**Target effective electron mass: candidates from crystals of space group F-43m**

The question is which of 10 crystals of space group F-43m has an effective electron mass of 0.35 mₑ, to within 0.01 mₑ. The effective electron mass is calculated for one candidate at a time with PBEsol in GPAW. From earlier work, the band gap of each candidate is as follows.

| candidate | band gap (eV) |
|---|---|
| MgSc4ZnS8 | 0.9 |
| Si7GeC8 | 1.3 |
| Si7PbC8 | 1.5 |
| Mg4ZrSnO8 | 2.6 |
| NaCaHfNbO6 | 2.5 |
| Si7SnC8 | 1.3 |
| CsRbTlSbCl6 | 1.1 |
| CsRbSnBr6 | 1.2 |
| Cd8Te6SeS | 0.5 |
| CsNaGeCl6 | 1.5 |

As a guide: in earlier results for crystals of space group F-43m, a larger band gap usually came with a larger effective electron mass.

A first run on CsNaGeCl6 returns an effective electron mass of 0.46 mₑ.

Since that is too high, MgSc4ZnS8 is run next for its smaller band gap (0.9 eV). It gives 0.35 mₑ.

MgSc4ZnS8 gives 0.35 mₑ, close enough to 0.35 mₑ. Search closed after two runs.